The substitution energy should be 2.6 eV, within 0.3 eV. Candidates: 16 nitrogen-doped crystals, calculated in turn with PBEsol in VASP 6.6.1. The candidates and their changes in volume per atom, as found in earlier calculations, are as follows.

| candidate | crystal structure | defect | change in volume (%) |
|---|---|---|---|
| In4SbP3 | P-43m | N-doped, cell of 32 atoms | -2.90 |
| Sr2PdO3 | Immm | N-doped, cell of 30 atoms | 0.69 |
| Ti4AlGaC2 | P-6m2 | N-doped, cell of 32 atoms | -0.66 |
| Si4Ge2SnC3 | P3m1 | N-doped, cell of 30 atoms | 0.07 |
| BaSrTi2O6 | Amm2 | N-doped, cell of 30 atoms | 1.01 |
| ZrTiO4 | C2/m | N-doped, cell of 36 atoms | 0.31 |
| NiO | R-3m | N-doped, cell of 28 atoms | -0.69 |
| InSb | zinc blende | N-doped, cell of 32 atoms | -4.88 |
| Si4GeC3 | Pmm2 | N-doped, cell of 32 atoms | 0.20 |
| Ba2TiNbO6 | P4/mmm | N-doped, cell of 40 atoms | 0.27 |
| SiC | I4/mmm | N-doped, +2% biaxial strain in the (001) plane, cell of 32 atoms | 0.04 |
| Mg2TiO4 | Imma | N-doped, cell of 28 atoms | 1.03 |
| MgZn3O4 | P3m1 | N-doped, cell of 32 atoms | -0.18 |
| Ta2O5 | Cmmm | N-doped, cell of 28 atoms | -0.15 |
| Al3GaO6 | R3 | N-doped, cell of 40 atoms | 0.63 |
| Si3GeO8 | C2/m | N-doped, cell of 36 atoms | 0.60 |

The choice of candidates follows a trend seen earlier for nitrogen-doped crystals. Those with a larger change in volume per atom mostly have a higher substitution energy. N-doped Ta2O5 is calculated first and gives 5.3 eV. The result is too high. Moving to a smaller change in volume per atom, N-doped NiO at -0.69 % gives 2.4 eV. This crystal matches the target within the tolerance, which ends the search after two runs.